**Adjusting strain along [0001] under uniaxial stress to reach a target transverse strain for Ta3AlC2 (P6_3/mmc)**

The aim here is to find the strain along [0001] under uniaxial stress for which Ta3AlC2 (P6_3/mmc) has a transverse strain of 0.5 %, to within 0.1 %. Calculations were carried out with MACE at the MACE-MPA-0 level. Runs are available at -3, -1.5, +1.5 and +3 % and at no other settings.

The first run, at +1.5 %, gives -0.4 %. The value obtained so far is too low. Since a crystal that is stretched in one direction usually shrinks across it, the next run was made at -3 %, which gives 0.9 %. A linear estimate based on the last two points places the target near -1.6 %. We therefore ran at -1.5 %, the closest setting available, and obtained 0.4 %. This meets the target within the tolerance, and the search is therefore complete.